Search among crystals of space group I-4 that contain nitrogen for a crystal with a prescribed maximum zone-centre phonon frequency without LO shift

The question addressed was which of 12 crystals of space group I-4 that contain nitrogen attains a maximum zone-centre phonon frequency without LO shift of 755 cm⁻¹, within 9 cm⁻¹. The maximum zone-centre phonon frequency without LO shift was calculated successively for single candidates, using PET-OMat-S with UPET.

The bulk modulus of each candidate is known from earlier calculations and is listed below.

\begin{tabular}{lr}
\hline
candidate & bulk modulus (GPa) \\
\hline
Al2GaBN4 & 215.79 \\
GeSn5N8 & 89.95 \\
Si5PbN8 & 213.20 \\
Zr5SiN8 & 110.85 \\
Sc2AlGaN4 & 154.51 \\
Mg2SiSnN4 & 140.59 \\
Si4GePbN8 & 203.16 \\
HfSn5N8 & 99.66 \\
Ge5SnN8 & 163.77 \\
Hf5GeN8 & 108.65 \\
ZrSi5N8 & 217.95 \\
SiGe5N8 & 193.33 \\
\hline
\end{tabular}

For crystals of space group I-4 that contain nitrogen, it was found earlier that the maximum zone-centre phonon frequency without LO shift is mostly higher where the bulk modulus is higher. This trend is used in selecting candidates.

The calculations began with Zr5SiN8, whose maximum zone-centre phonon frequency without LO shift came out as 774 cm⁻¹. Since the last result was too high, a candidate with a lower bulk modulus was taken. For HfSn5N8 (99.66 GPa), 756 cm⁻¹ was obtained. The target of 755 cm⁻¹ is thus met within the tolerance, and the search is concluded after two runs.